## Finding the biaxial strain in the (001) plane that gives TiN (rock salt) a target Fermi velocity

We ask at which biaxial strain in the (001) plane the Fermi velocity of TiN (rock salt) reaches 6.731 ×10⁵ m/s, within 0.020 ×10⁵ m/s, and answer with PBE calculations in GPAW. Runs are available at -2, -1, 0, +1 and +2 % and at no other setting.

The search begins at 0 %, which gives 7.017 ×10⁵ m/s.

This is too high, and one run does not show which way to go, so we try +2 % next. It gives 6.735 ×10⁵ m/s. This is within the tolerance, so the search ends.